This search asks which of 14 films that contain aluminium reaches an ionisation energy of 5.6 eV, within 0.1 eV. We use r2SCAN in VASP 6.6.1 and calculate one candidate at a time. The structures themselves come from an earlier relaxation with PBE, not from the method used for the properties.

For each candidate, the band gap is known from previous calculations. These values are collected here.

| candidate | crystal structure | film | band gap (eV) |
|---|---|---|---|
| Al4InSb5(11-20) | R3m | 6.7 Å | 0.295 |
| AlGaInP3(010) | Imm2 | 8.0 Å | 1.540 |
| AlGaBiSb(11-20) | – | 9 Å, Bi at the surface | 0.774 |
| Al2GaSb3(11-20) | P3m1 | 8.8 Å | 0.974 |
| AlIn4As4P(11-20) | R3m | 8.6 Å | 1.354 |
| Li3Al2GaO6(10-10) | P31m | 4.6 Å | 2.777 |
| Al2PN(11-20) | P3m1 | 5.2 Å | 1.841 |
| ScAlN2(110) | P4/mmm | 8.7 Å | 1.852 |
| Al4Ga2Sb3As3(100) | – | 8 Å, Sb at the surface | 0.837 |
| Al3GaPN3(11-20) | P3m1 | 6.6 Å | 1.521 |
| NbAlO4(010) | Cmmm | 13.2 Å | 2.056 |
| Al5SbAs3P(010) | Imm2 | 4.1 Å | 1.651 |
| NaAlGe(100) | P4/nmm | 4.2 Å | 0.288 |
| Al5AsP4(11-20) | R3m | 7.8 Å | 1.650 |

A useful guide here comes from earlier results for films that contain aluminium. In these, a larger band gap is mostly found together with a higher ionisation energy, and we chose candidates accordingly. First we calculate AlIn4As4P(11-20), which gives 5.3 eV. That lies below the target, so we move to AlGaInP3(010), which has a larger band gap of 1.540 eV. The calculation gives 5.6 eV. This is the crystal we were looking for, so the search ends here after two runs.